Which of 13 crystals that contain cadmium has a band gap of 1.518 eV, to within 0.070 eV? To find out, the band gap is calculated for one candidate at a time with PBEsol in SIESTA 5.4.2. Previous calculations supply the formation energy of all the candidates, gathered in the table below.

```
candidate     structure  formation energy (eV/atom)
Mg3Cd5Si4         P-43m                      0.0549
CaMg2CdI2N2        Cmm2                     -0.8075
Cs2ZnCdO3            Pc                     -1.3138
ZnCdHg3Te4Se         Cm                     -0.2014
Cd2SiSnO6            R3                     -1.7804
Li2CdSiSe4          I-4                     -0.8209
CdHg4Te5          I-4m2                     -0.1420
Zn2Cd2HgSeS4         Cm                     -0.5759
Mg4CdTe4S          Imm2                     -0.7972
CdTe             P3_121                     -0.2609
ZnCd               C2/m                      0.1130
MgZnCd2O4          Amm2                     -1.5786
CdPbSe2            R-3m                     -0.5460
```

The choice is guided by what earlier results show for crystals that contain cadmium: those with a higher formation energy mostly have a smaller band gap.

We start with Cs2ZnCdO3, which gives 0.882 eV.

That is too low, so the next candidate should have a lower formation energy: Cd2SiSnO6, with -1.7804 eV/atom. It gives 1.553 eV.

This crystal is the one the search set out to find.